Search for a target electron affinity among films that contain indium

Among 11 films that contain indium, one with an electron affinity of 4.15 eV within 0.05 eV is sought. Each candidate is calculated separately using revPBE+D3(BJ) in CP2K. The geometries were taken from earlier relaxations with PBE. For each candidate, the band gap is already known from earlier calculations and is shown in the table.

```
candidate	crystal structure	film	band gap (eV)
GaIn4Sb3As2(11-20)	R3m	4.5 Å	1.28
InAs(110)	zinc blende	4.4 Å	1.56
Al2GaIn2P5(11-20)	R3m	4.0 Å	2.16
GaInCu2O4(11-20)	P-3m1	8.0 Å	0.18
InN(11-20)	wurtzite	5.3 Å	0.42
InAlN2(11-20)	P3m1	6.7 Å	1.20
InBP2(11-20)	R3m	3.7 Å	1.20
AlGaInP3(010)	Cm	6.0 Å	0.74
In5AsP4(100)	I-4m2	4.2 Å	1.76
GaInAsN(11-20)	P3m1	5.6 Å	0.27
GaInO3(100)	C2/m	12.9 Å	1.68
```

For films that contain indium, earlier results indicate that the electron affinity is mostly smaller when the band gap is larger. This rule guided the next choice. Starting with GaInAsN(11-20), the calculated electron affinity is 4.42 eV. The result is too high, so a crystal with a larger band gap is chosen next: InN(11-20), with 0.42 eV. It gives 4.66 eV. The result for InN(11-20) moved away from the target, against the rule of thumb. The band gap therefore does not determine the result alone. Because the result is too high, InAlN2(11-20) is calculated next, as its band gap of 1.20 eV is larger. It gives 4.17 eV. The search ends here, as this crystal fits the target. In total, three runs were made.